## Finding the biaxial strain in the (001) plane that gives InP (zinc blende) the right maximum zone-centre phonon frequency without LO shift

Calculations with GFN1-xTB in tblite 0.8.0 are used to track down the biaxial strain in the (001) plane at which the maximum zone-centre phonon frequency without LO shift of InP (zinc blende) comes to 341.5 cm⁻¹, allowing a margin of 1.0 cm⁻¹. Because runs can only be performed at -4.5, -3, -1.5 and 0 %, the question comes down to choosing among these settings.

A first calculation at 0 % yields 332.4 cm⁻¹. The search began at the edge of the range, where the result turned out too low. That narrowed the options to settings on one side only, and the following run, with −1.5 %, gives 340.8 cm⁻¹. The result sits close enough to the target to count as a hit, and the search finishes after two runs.